### Finding the pressure that gives InBSbN (Cm) a wanted Fermi velocity

Using r2SCAN+rVV10 in VASP, we look for the pressure at which the Fermi velocity of InBSbN (Cm) comes to 7.22 ×10⁵ m/s, with a tolerance of 0.02 ×10⁵ m/s. The calculations use crystal structures that we relax beforehand with PBE+D3(BJ). The calculations are possible at 0, 0.5, 1 and 1.5 GPa and at no other setting.

We start at 0 GPa and obtain 7.05 ×10⁵ m/s.

I start at one end of the range, and the result falls short. This leaves settings on one side only. With 0.5 GPa, the value becomes 7.23 ×10⁵ m/s. This meets the target of 7.22 ×10⁵ m/s within the tolerance, and the search finishes after two runs.